Finding a crystal with a chosen electron affinity among films that contain phosphorus

Using GPAW 26.7.0 with LDA, I determine which of 11 films that contain phosphorus has an electron affinity of 4.72 eV, to within 0.02 eV, by calculating one candidate after another. I took the crystal structures from a previous relaxation with PBEsol.

Earlier calculations give the following band gap for the candidates.

<table>
<tr><th>candidate</th><th>crystal structure</th><th>film</th><th>band gap (eV)</th></tr>
<tr><td>GaInSbP(11-20)</td><td>R3m</td><td>6.4 Å</td><td>0.2</td></tr>
<tr><td>GaInP2(11-20)</td><td>R3m</td><td>7.9 Å</td><td>0.9</td></tr>
<tr><td>BeSnP2(110)</td><td>–</td><td>10 Å, P at the surface</td><td>0.4</td></tr>
<tr><td>Al2Ga2In2As3P3(10-10)</td><td>–</td><td>7 Å, P at the surface</td><td>1.2</td></tr>
<tr><td>Ga4AsPN2(11-20)</td><td>–</td><td>7 Å, P at the surface</td><td>0.6</td></tr>
<tr><td>Ga3InSb2AsP(010)</td><td>Cm</td><td>6.3 Å</td><td>0.2</td></tr>
<tr><td>Ga2In2Sb3P(11-20)</td><td>–</td><td>9 Å, P at the surface</td><td>1.0</td></tr>
<tr><td>InP(110)</td><td>zinc blende</td><td>16.6 Å</td><td>0.9</td></tr>
<tr><td>Al5As2P3(100)</td><td>Imm2</td><td>7.9 Å</td><td>1.3</td></tr>
<tr><td>CdGeAsP(11-20)</td><td>R3m</td><td>4.1 Å</td><td>1.1</td></tr>
<tr><td>Al3SbAsP(010)</td><td>Cm</td><td>6.1 Å</td><td>0.2</td></tr>
</table>

Guide for the search: among films that contain phosphorus, earlier results show that a larger band gap mostly comes with a smaller electron affinity.

The first candidate is BeSnP2(110), which gives 4.92 eV.

With the result above the target, I go to a larger band gap and calculate Ga4AsPN2(11-20) (0.6 eV). It gives 4.71 eV.

This crystal is the one I was looking for, so the search ends here.